The volume per atom of WSnO5 (Pm) is to be brought to 12.873 Å³, within 0.080 Å³, by adjusting the pressure. All runs use PBEsol in VASP. Calculations are available only at the following settings: 0, 5, 10 and 15 GPa.

Starting at 0 GPa, the value obtained is 13.643 Å³. At this stage the result is too high. It is known that pressure lowers the volume per atom. The search therefore moves to 5 GPa, where the value is 12.889 Å³. This lies within the tolerance, and the search ends here.